To find which of 10 crystals of three elements reaches an estimated Vickers hardness of 7.5 GPa to within 0.5 GPa, candidates were calculated in turn using PET-MAD-S 1.6+D3(BJ) as implemented in UPET 0.3.1.

Values of the volume per atom from earlier calculations are available for all candidates and are given in the table.

| candidate | structure | volume per atom (Å³) |
|---|---|---|
| Al5Sb2P3 | R3m | 23.5 |
| GaIn5P6 | P-4m2 | 24.4 |
| AlGa2N3 | P3m1 | 11.0 |
| AlGa2As3 | P3m1 | 22.5 |
| AlGa2P3 | P3m1 | 20.1 |
| GaAlP2 | P3m1 | 20.1 |
| GaAlN2 | P3m1 | 10.8 |
| Ga3In2Sb5 | I-4m2 | 30.8 |
| Al4SbAs3 | R3m | 24.1 |
| AlGa2Sb3 | P3m1 | 28.6 |

In earlier results for crystals of three elements, the estimated Vickers hardness mostly falls as the volume per atom rises, and this relation guided which candidate came next. The first candidate is Ga3In2Sb5, whose estimated Vickers hardness comes out as 3.7 GPa. This is too low, so a crystal with a smaller volume per atom is taken next: GaIn5P6, with a volume per atom of 24.4 Å³. It gives 5.0 GPa. According to a linear estimate, the target corresponds to a volume per atom of about 12.1 Å³. The candidate closest to this among those left is AlGa2N3 (11.0 Å³), with a result of 17.8 GPa. The straight line connecting the two most recent results reaches the target at a volume per atom of about 21.8 Å³, so AlGa2As3, with 22.5 Å³, is calculated next. It gives 6.1 GPa. The value being too low, the search turns to AlGa2P3, which has a smaller volume per atom (20.1 Å³). Its calculated value is 7.4 GPa. The target is reached by AlGa2P3, whose value is 7.4 GPa.